For C4S3Cl4 (P-1), we look for the pressure that gives a band gap of 3.397 eV, to within 0.020 eV. Each run is a B3PW91 calculation in VASP 6.6.1. The atomic positions and cell shapes come from an earlier relaxation with HSE06+D3. We can carry out runs at 0, 1, 2 and 3 GPa and at no other settings.

Our first calculation is made at 0 GPa. It gives 3.567 eV.

Starting at an end of the range gave a value that was too high. That leaves a single direction to search in, and the next choice is 1 GPa. It yields 3.407 eV.

This meets the tolerance, and no further runs are needed.